**Locating the pressure at which VSnS4 (Cmmm) reaches a target mean nearest-neighbour distance**

Search over pressure for VSnS4 (Cmmm). Goal: mean nearest-neighbour distance 2.3529 Å ± 0.0010 Å. Each run uses PBEsol in VASP 6.6.1. The available settings are limited to 0, 1, 2 and 3 GPa.

At 0 GPa the result is 2.3733 Å.

Pressure usually brings the atoms closer together. With the value too high, the next run uses 2 GPa and gives 2.3571 Å.

The value moved toward the target without reaching it, so the next run goes further, to 3 GPa. It gives 2.3497 Å.

The search ends without a match. Settings 2 GPa and 3 GPa are adjacent and bracket the target of 2.3529 Å. Neither result is within tolerance. Closest: 3 GPa, with 2.3497 Å. A straight line between them gives about 2.6 GPa.